**Finding the pressure at which AlCoAg2 (P4/mmm) reaches a target lattice parameter c**

Find the pressure at which AlCoAg2 (P4/mmm) has a lattice parameter c of 3.946 Å, within 0.003 Å. The runs use PBEsol in the unnamed plane-wave code. Runs are possible only at 0, 2, 4 and 6 GPa.

Start at 0 GPa: the result is 4.007 Å. With the value too high and given that pressure usually shortens the lattice parameters, the search moves to 2 GPa. Result: 3.985 Å. A straight line through the last two runs reaches the target at about 5.5 GPa. The nearest available setting is 6 GPa, which gives 3.945 Å. So the setting sought is 6 GPa, where the value is 3.945 Å. It took three runs to reach 3.946 Å.